# Screening crystals that contain germanium for a target elastic constant C13

We screen 12 crystals that contain germanium for an elastic constant C13 of 40 GPa, within 3 GPa, calculating one candidate after another with PET-MAD-S 1.6 in UPET 0.3.1.

From earlier calculations, the candidates have the following volumes per atom.

| candidate | volume per atom (Å³) |
|---|---|
| BaPd2GeP (P4mm) | 20.338 |
| SiGe7 (P3m1) | 22.560 |
| Al5GeSn2 (P3m1) | 22.377 |
| GeSn2Pb (P-4m2) | 33.634 |
| Ga2GeTe (I-42d) | 26.407 |
| ZnGeN2 (R-3m) | 9.489 |
| ZnGeN2 (R3m) | 11.524 |
| Ti3AlGe2 (P6_3/mmc) | 17.654 |
| Li4InGe (P-6m2) | 17.041 |
| Ge3N4 (P6_3/m) | 12.308 |
| Ca3Hf3Ge2C2 (P-4m2) | 19.499 |
| SiGeSn2 (P3m1) | 28.183 |

The choice is guided by earlier results for crystals that contain germanium: where the volume per atom is larger, the elastic constant C13 is mostly lower. We start with Ge3N4, which gives 100 GPa. This is too high, so a crystal with a larger volume per atom is next: Ga2GeTe, at 26.407 Å³. It gives 41 GPa. With the target of 40 GPa met within tolerance, this crystal ends the search. In total, two runs were made.